# Setting the volume per atom of Na2La2SbCl5 (I4/mmm) by adjusting the pressure

Problem: find the pressure for which the volume per atom of Na2La2SbCl5 (I4/mmm) is 30.4 Å³, within 0.1 Å³. Method: calculations with vdW-DF-C09, carried out in SIESTA. Only the settings 0, 0.5, 1 and 2 GPa are available for the runs, so the answer has to be one of these.

The search begins with a run at 0 GPa, which gives 32.5 Å³. The value so far is too high. Since pressure lowers the volume per atom, the next setting to try is 0.5 GPa, which gives 31.8 Å³. The last step went the right way but not far enough, so the next run is at 1 GPa, further on. It gives 31.3 Å³. A straight line through the last two runs reaches the target at about 1.90 GPa. The nearest available setting is 2 GPa, which gives 30.3 Å³. This meets the target of 30.4 Å³ within the tolerance, and the search ends.

Here are all the runs in the sequence in which they were done.

| pressure (GPa) | volume per atom (Å³) |
|---|---|
| 0 | 32.5 |
| 0.5 | 31.8 |
| 1 | 31.3 |
| 2 | 30.3 |